Here we look for a crystal among 8 crystals of space group Pmmm with a Fermi velocity of 2.432 ×10⁵ m/s, within 0.080 ×10⁵ m/s, calculating the Fermi velocity with PBEsol in the unnamed plane-wave code candidate by candidate.

From earlier calculations, the candidates have the following values of volume per atom.

\begin{tabular}{lr}
\hline
candidate & volume per atom (Å³) \\
\hline
MnInNiRh & 14.208 \\
Ni3Pd & 11.541 \\
MnAlNiRh & 12.607 \\
TiTaCu2 & 14.086 \\
AlCoNiIr & 11.986 \\
MnFeCo2 & 10.146 \\
MnGaNiRh & 12.677 \\
NbW2Mo & 15.974 \\
\hline
\end{tabular}

The choice here is guided by earlier results for crystals of space group Pmmm, where a larger volume per atom has mostly come with a higher Fermi velocity. The search starts with NbW2Mo, which gives 7.676 ×10⁵ m/s. Since the result is above the target, a crystal with a smaller volume per atom comes next. Ni3Pd, at 11.541 Å³, gives 2.235 ×10⁵ m/s. A linear estimate from the last two results points to a volume per atom of about 11.702 Å³. AlCoNiIr, at 11.986 Å³, is the nearest of those left, and its result is 2.487 ×10⁵ m/s. So this is the crystal in question, and the search stops after three runs.